# A screen of crystals of two elements for a given c-axis phonon-limited resistivity at 300 K

Which of 12 crystals of two elements has a c-axis phonon-limited resistivity at 300 K of 4.84 μΩ cm, within 1.00 μΩ cm? We calculate the c-axis phonon-limited resistivity at 300 K for one candidate at a time, with r2SCAN in the unnamed code.

Earlier calculations give the Fermi velocity of each candidate. The table below lists them.

| candidate | structure | mean Fermi velocity (×10⁵ m/s) |
|---|---|---|
| GaAg | WC type | 12.168 |
| AlRu | CsCl type | 5.806 |
| AgPd | WC type | 6.894 |
| TiAl3 | I4/mmm | 4.972 |
| TiW2 | CdI2 type | 3.794 |
| NiIr | R-3m | 4.007 |
| HfS | NiAs type | 5.261 |
| LiAg | WC type | 10.560 |
| TaMo3 | P4/mmm | 7.038 |
| Hf2C | R-3m | 3.881 |
| MoC | WC type | 5.847 |
| W2Mo | P-3m1 | 8.357 |

We choose the next candidate with a rule from earlier results. For crystals of two elements, the c-axis phonon-limited resistivity at 300 K is mostly lower when the Fermi velocity is higher. Our first choice is TiW2. The calculated c-axis phonon-limited resistivity at 300 K is 16.24 μΩ cm. Too high. We need a higher Fermi velocity, so we take MoC (5.847 ×10⁵ m/s). It gives 10.13 μΩ cm. The straight line through the last two results reaches the target at a Fermi velocity of about 7.624 ×10⁵ m/s, and TaMo3 (7.038 ×10⁵ m/s) is closest among those left. It gives 4.53 μΩ cm. So this is the crystal we were looking for.